What biaxial strain in the (100) plane puts the volume per atom of ZrNiSi2 (Pmc2_1) at 15.134 Å³? Within 0.010 Å³ is good enough. We try settings one by one with r2SCAN in VASP 6.6.1. The choices are 0, +0.5, +1 and +1.5 %. Those are the only settings we can run.

Start with 0 %. It comes out at 14.991 Å³.

Our value is too low. Because stretching a crystal usually gives it more volume, the next step is +1 %. It gives 15.134 Å³. That is inside the tolerance. We end the search after two runs.